For Nb2Pd3S8 (Pbam), the question was at which biaxial strain in the (001) plane its band gap would equal 1.296 eV, within 0.009 eV. It was answered with r2SCANh calculations run in VASP 6.6.1. Relaxed structures were taken from prior PBE calculations. The calculations could be set up only at the following settings: -2.25, -1.5, -0.75 and 0 %.

The first calculation was done at 0 % and gave 1.400 eV. Starting from an extreme setting gave a value that was too high. With every remaining setting on one side, -0.75 % was tried next, and the result was 1.363 eV. From the last two runs, a linear estimate placed the target near -2.11 %. The closest setting that could be used was -2.25 %, where the value was 1.279 eV. Since the results at -2.25 % and -0.75 % were on either side of the target, -1.5 % was tried next and gave 1.323 eV. The search ended without a match. Settings -2.25 % and -1.5 % are neighbours, and their results bracketed 1.296 eV, yet both fell outside the tolerance. -2.25 % came closest at 1.279 eV, and linear interpolation placed the target near -1.96 %.